## The band gap we want: a search through crystals of three elements

The question is which of 14 crystals of three elements has a band gap of 4.999 eV, within 0.200 eV. I calculate the band gap with HSE06@PBE in GPAW, one candidate at a time. The geometries are those relaxed with LDA, a separate step with another method.

The mean atomic mass is known for all candidates, as listed below.

| candidate | mean atomic mass (u) |
|---|---|
| SbPO5 (C2/c) | 33.2 |
| Mg4Te3Se (P3m1) | 69.9 |
| InHO2 (Pmn2_1) | 37.0 |
| LaAgO2 (R-3m) | 69.7 |
| Ca5ZnO6 (P-3m1) | 30.1 |
| K2SiF6 (Fm-3m) | 24.5 |
| Na3ICl2 (P-6m2) | 44.5 |
| MgZn2Se3 (P3m1) | 65.3 |
| CsKCl2 (P4/mmm) | 60.7 |
| Ge3SnO8 (C2/m) | 38.7 |
| CdZnS2 (P-4m2) | 60.5 |
| YClO (P4/nmm) | 46.8 |
| Al2InAs3 (I-4m2) | 65.6 |
| Ga3AsP2 (P3m1) | 57.7 |

The choice follows a trend from earlier results for crystals of three elements: a higher mean atomic mass mostly comes with a smaller band gap.

The first candidate is LaAgO2, with a band gap of 3.290 eV. Since the result lies below the target, I pick CdZnS2, whose mean atomic mass is lower at 60.5 u. It gives 2.643 eV. The value for CdZnS2 moves away from the target, which shows that the mean atomic mass is not the whole story. Since the result lies below the target, I pick Na3ICl2, whose mean atomic mass is lower at 44.5 u. It gives 3.513 eV. The result falls short, so a crystal with a lower mean atomic mass comes next. For InHO2 (37.0 u) I get 3.787 eV. The value is too low. Next is Ca5ZnO6, with a lower mean atomic mass of 30.1 u, and it gives 5.206 eV. A straight line through the last two results puts the target at a mean atomic mass of about 31.1 u. Of the crystals left, SbPO5 comes nearest (33.2 u), and it gives 4.941 eV. It falls within the tolerance, so this crystal is the one, found after six runs.